## Selection by formation energy from crystals that contain bismuth

Among 11 crystals that contain bismuth, which one has a formation energy of -0.93 eV/atom to within 0.08 eV/atom? I find out by calculating candidates one by one with PBE, in CP2K. I list the volume per atom of each candidate as found in earlier calculations.

| candidate | volume per atom (Å³) |
|---|---|
| Y2ScBiO6 (R3) | 14.638 |
| Y4InPd4Bi (P4/m) | 22.925 |
| AlBiSe3 (R3c) | 26.019 |
| PtBi2 (Pa-3) | 26.985 |
| GeBiSbS4 (I-4m2) | 24.800 |
| LaAgBiSb (P4/nmm) | 28.274 |
| ScBiO3 (Cm) | 14.466 |
| Hf3Ru3BiP2 (P-6) | 16.940 |
| Pb4Bi2O9 (P-3m1) | 17.339 |
| Ba2ZnBi2 (Ibam) | 39.683 |
| InPb2BiO6 (Fm-3m) | 15.406 |

Among crystals that contain bismuth, a larger volume per atom has mostly gone with a higher formation energy in earlier results. I let this guide which candidate to try. For Hf3Ru3BiP2, the first candidate, the result is -0.70 eV/atom. The value exceeds the target. Next comes Y2ScBiO6, with a smaller volume per atom of 14.638 Å³, and it gives -2.87 eV/atom. Too low. I therefore pick InPb2BiO6, whose volume per atom is larger at 15.406 Å³, and obtain -0.96 eV/atom. So this is the crystal the search was meant to find.